**Searching among crystals that contain tin for a crystal with a set transverse speed of sound**

Using PBEsol in VASP, I calculate the transverse speed of sound of 13 crystals that contain tin one at a time until one reaches 1.12 km/s within 0.09 km/s.

The table gives the mean nearest-neighbour distance of each candidate, taken from earlier calculations.

| candidate | mean nearest-neighbour distance (Å) |
|---|---|
| SnS (Pnma) | 2.63 |
| Cs2HgSnTe4 (I-42m) | 3.04 |
| Mg2SnO4 (spinel) | 2.01 |
| SnP (P-3m1) | 2.42 |
| Zr3Sn3N8 (R-3m) | 2.11 |
| ZrHf3Ni4Sn4 (P-43m) | 2.61 |
| ZrHf2SnO8 (P1) | 2.04 |
| ZnPt6Sn (Fm-3m) | 2.79 |
| Ge5SnN8 (I-4) | 1.86 |
| Si3SnC4 (P-43m) | 1.94 |
| Nb4Co4SnPb3 (P-43m) | 2.57 |
| PtSn (NiAs type) | 2.73 |
| HfSi2SnO8 (I-4m2) | 1.71 |

The choice follows what earlier results show for crystals that contain tin, namely that the transverse speed of sound tends to fall as the mean nearest-neighbour distance rises. The first candidate is Mg2SnO4, with a transverse speed of sound of 3.70 km/s. Above the target. A crystal with a larger mean nearest-neighbour distance comes next, ZnPt6Sn with 2.79 Å, giving 2.08 km/s. The result is above the target. Next is Cs2HgSnTe4, with a larger mean nearest-neighbour distance of 3.04 Å, which gives 1.11 km/s. This is the crystal I was looking for, so the search ends here.